## Share of P replaced by As required for a target lattice parameter c in TaWMoP3 (Amm2)

This section finds, by PBE calculations in CP2K, the share of P replaced by As at which the lattice parameter c of TaWMoP3 (Amm2) comes within 0.010 Å of 8.941 Å. Calculations are available only at 0, 33.3, 66.7, 83.3 and 100 %.

An initial calculation at 66.7 % gives 8.881 Å.

Below target, direction unknown. A second run at 33.3 % gives 8.795 Å.

By a linear estimate from the two latest runs, the target lies at about 90 %. The run is made at 83.3 %, the nearest possible setting, and gives 8.944 Å.

This meets the target within the tolerance. No further runs were made.